### Biaxial strain in the (001) plane as a handle on the band gap of TaAlO4 (Pbcn)

Using LDA in SIESTA 5.4.2, we vary the biaxial strain in the (001) plane for TaAlO4 (Pbcn) until its band gap comes to 3.20 eV, within 0.01 eV. All calculations start from structures relaxed with PBEsol. Runs are possible only at the following settings: -1, -0.5, 0, +0.5 and +1 %.

The first run, at -0.5 %, gives 3.18 eV. The result lies too low. A single run shows no direction, so we add one at +0.5 %, giving 3.12 eV. A straight line through the two latest results hits the target at about -0.83 %. The closest setting is -1 %, with a result of 3.20 eV. This meets the target of 3.20 eV within the tolerance, so no further runs are needed. In total the search took three runs.

The runs described above are listed here in the sequence in which they were done.

```json
[
  {"strain (%)": -0.5, "band gap (eV)": 3.18},
  {"strain (%)": 0.5, "band gap (eV)": 3.12},
  {"strain (%)": -1, "band gap (eV)": 3.20}
]
```